We are looking for a crystal among 15 crystals that contain tantalum whose Debye temperature is 379.59 K, give or take 10.00 K. Each candidate is calculated separately with PET-OMAD-S in UPET 0.3.1. We start from the volume per atom of each candidate, which earlier calculations provide. The table shows the values.

```
candidate    structure  volume per atom (Å³)
Ta2Nb3VC6         C2/m                 10.68
TaNbN           P4/nmm                 12.95
TaAgW3              Cm                 16.16
Ta2Rh           I4/mcm                 16.64
TaNbW2            Pmmm                 16.52
ZrTa2B6           R-3m                  9.32
TaCo2Ru         P4/mmm                 12.53
Ta2NbW3           Cmmm                 16.52
HfTa6NbC4           Cm                 13.86
TaWMo3              Cm                 15.81
HfTaN2           P-3m1                 11.16
TaV2       cubic Laves                 14.59
TiTa2Si6          C222                 14.15
TaNb2P3          P-3m1                 15.90
TaSiC2             R3m                 12.20
```

The choice is guided by what earlier results show for crystals that contain tantalum: where the volume per atom is larger, the Debye temperature is mostly lower.

For TaNb2P3, the first crystal we try, the result is 335.05 K. Since the result is too low, the next candidate should have a smaller volume per atom. We take TaV2 (14.59 Å³) and get 292.43 K. The result for TaV2 breaks the rule of thumb, a reminder that the volume per atom is not the only factor. The search continues. Since the result is too low, the next candidate should have a smaller volume per atom. We take TaNbN (12.95 Å³) and get 395.61 K. Drawing a straight line through the last two points, we expect the target near a volume per atom of 13.20 Å³. We pick HfTa6NbC4 (13.86 Å³), the nearest remaining, and get 374.46 K. This is the crystal we were looking for, so the search stops here.